The aim is to identify, among 12 crystals that contain titanium, one with an elastic constant C11 of 319.39 GPa within 10.00 GPa, and to this end the candidates are calculated one at a time with MACE-MPA-0 in MACE. The table below gives the volume per atom of the candidates, taken from earlier calculations.

```
candidate   structure  volume per atom (Å³)
Ba3ZrTi2O9      P-3m1                 13.83
TiGe2SnO6         R3m                 13.44
Sc2Ti2O7        Fd-3m                 10.90
ZrTi2NbN4         R3m                 10.57
HfTi2NbN4      P4/mmm                 10.57
ZrTi2Pb3O9      P-3m1                 13.49
TiTa2Co8Mo       P3m1                 12.53
Ti4Ag3Ir       P4/mmm                 16.92
TiNi2W         P4/mmm                 13.30
TiAlNiRh         P4mm                 13.52
ScTi4AlN2       P-6m2                 14.18
TiWTe8           P422                 29.12
```

For crystals that contain titanium, earlier results indicate that a larger volume per atom mostly comes with a lower elastic constant C11. This relation is used to direct the search.

The first candidate is TiWTe8, and its elastic constant C11 is calculated to be 77.48 GPa. Since this is too low, a crystal with a smaller volume per atom is taken next: Ti4Ag3Ir, with a volume per atom of 16.92 Å³, which gives 108.97 GPa. The result lies below the target, so the next candidate should have a smaller volume per atom. This is ZrTi2NbN4, whose volume per atom is 10.57 Å³, and it yields 432.10 GPa. The last two results, joined by a straight line, point to a volume per atom of about 12.78 Å³. The search therefore continues with TiTa2Co8Mo, whose volume per atom of 12.53 Å³ is the closest among those left, and obtains 313.38 GPa. The search therefore ends with this crystal, which matches the target of 319.39 GPa after four runs.